We look for the strain along [110] under uniaxial stress that gives TiFeCoPt (P4mm) a density of 10.80 g/cm³, within 0.01 g/cm³. Each run is a PET-OMat-S calculation in UPET. Runs were possible at a fixed set of settings only. These were 0, +1, +2 and +3 %.

The search begins at +3 %, with a result of 10.76 g/cm³. The current value is too low. Here the physics helps, since stretching a crystal usually lowers its density. The next setting is therefore +1 %. It gives 10.89 g/cm³. A straight line through the last two runs hits the target at about +2.4 %. The nearest available setting is +2 %. It gives 10.83 g/cm³. The best the search can offer is +2 %, with 10.83 g/cm³. It is not within the tolerance. The target of 10.80 g/cm³ lies between the results for the neighbouring settings +2 % and +3 %. On a straight line between those results, it would be reached at about +2.4 %.

For reference, the table shows each run from the search above, in the order they were made.

```
strain (%)  density (g/cm³)
3                     10.76
1                     10.89
2                     10.83
```